# Finding the pressure that gives BeO (wurtzite) a chosen bulk modulus

The aim is to find the pressure that brings the bulk modulus of BeO (wurtzite) to 227.7 GPa, to within 2.0 GPa. Calculations use PBEsol in VASP. Only the settings 0, 3, 6 and 12 GPa are available for runs.

First, at 0 GPa: 217.2 GPa. Since the opening run used a limiting setting and its value was too low, only one side is left to try. Running 6 GPa next gives 239.2 GPa. From a straight line through the two latest results, the target should lie near 2.9 GPa. The closest setting, 3 GPa, gives 228.2 GPa. That is close enough to the target of 227.7 GPa, and the search stops here.